Sought: the biaxial strain in the (0001) plane at which ZnHg4Se5 (R3m) has an in-plane stress of -0.463 GPa, within 0.100 GPa. Calculated with Stillinger-Weber in LAMMPS. Calculations can be run at -1, -0.5, +0.5 and +1 % only.

A first run at -1 % yields -0.987 GPa. The current value is too low. It is known that more stretching needs more tensile stress. The next setting is therefore -0.5 %, giving -0.490 GPa. This meets the target within the tolerance. The search ends after two runs.